## Finding the biaxial strain in the (001) plane that gives HfO2 (Pca2_1) a chosen strain normal to the plane

The question now is at which biaxial strain in the (001) plane the strain normal to the plane of HfO2 (Pca2_1) reaches −1.048 %, to within 0.100 %. I answer it with PET-MAD-S 1.6 calculations in UPET 0.3.1. For this question I work with the settings -2, -1, +1 and +2 % only, because those are the ones at which a run can be done.

To start, I take +1 % and get −0.554 %. Since the value is too high and a crystal that is stretched in a plane usually gets thinner across it, I shift to +2 %. The result there is −1.038 %. That meets the target −1.048 % within the tolerance, and I stop.